**Control of the mean nearest-neighbour distance of MgSnH3 (Cmcm) by the pressure**

To find where the mean nearest-neighbour distance of MgSnH3 (Cmcm) equals 1.9845 Å within 0.0030 Å, we vary the pressure and calculate each setting with PBEsol in GPAW 26.7.0. We compute this quantity only at 0, 2, 4, 6 and 8 GPa.

Starting at 6 GPa, we obtain a value of 1.9740 Å. With the current value too low, we turn to 4 GPa, because pressure usually brings the atoms closer together. This run yields 1.9861 Å. This run satisfies the tolerance and completes the search. Interpolating between the runs places a value of exactly 1.9845 Å at about 4.26 GPa.